# Matching a wanted Debye temperature within a set of crystals that contain sodium

Among 15 crystals that contain sodium, one with a Debye temperature of 517.89 K, within 10.00 K, is sought. Calculations with MACE-MPA-0+D3(BJ) in MACE 0.3.16 are run one candidate at a time.

For each candidate, earlier calculations provide the volume per atom. These values are given in the table.

```
candidate           volume per atom (Å³)
Na2Sb2TeSe3 (Pm)                   26.38
NaLaAu4O8 (I-4)                    13.74
Na4Zn2GeSnO8 (P-1)                 11.08
NaSrIn3P4 (P-43m)                  27.40
NaLi2Sb (P6_3mc)                   21.49
NaLiY2S4 (P-1)                     20.63
NaLaTe2 (R-3m)                     33.02
NaTaSO2 (P4/mmm)                   15.47
NaLaHf2O6 (P4/mmm)                 13.63
Na2InAgO2 (I4mm)                   16.74
Na3LiNb4O12 (C2)                   13.66
NaLiS2 (P-6m2)                     18.42
BaNa2MgN2O8 (P-3)                  11.79
NaN3 (R-3m)                        15.42
NaLiS2 (P-3m1)                     18.45
```

We choose candidates using a trend in earlier results for crystals that contain sodium. In these, the Debye temperature is mostly lower when the volume per atom is larger. For NaTaSO2, the first candidate, the calculated Debye temperature is 495.08 K. Since the value is too low, we move to a smaller volume per atom. The candidate is NaLaAu4O8 (13.74 Å³), which gives 269.39 K. NaLaAu4O8 does not follow the rule of thumb. Its result lies further from the target, which shows that the volume per atom is not all that counts. The search continues. Since the value is too low, we move to a smaller volume per atom. The candidate is Na4Zn2GeSnO8 (11.08 Å³), which gives 523.94 K. This is the crystal we were looking for. No more candidates are needed.